Finding the share of Ca replaced by Zn that gives CaTe (NiAs type) a chosen mean nearest-neighbour distance

For CaTe (NiAs type), a mean nearest-neighbour distance of 2.858 Å is targeted, with a tolerance of 0.006 Å. The share of Ca replaced by Zn is varied, and each setting is calculated with AM05 in SIESTA. The calculations are available only at the following settings: 0, 33.3, 50, 83.3 and 100 %.

The search begins at 33.3 %, which gives 3.071 Å.

The value exceeds the target. A second setting, 83.3 %, is tried to see how the result responds. It gives 2.873 Å.

The result moved toward the target without reaching it. A run further along, at 100 %, gives 2.857 Å.

The target was 2.858 Å, and this result lies within the tolerance. The search therefore ends.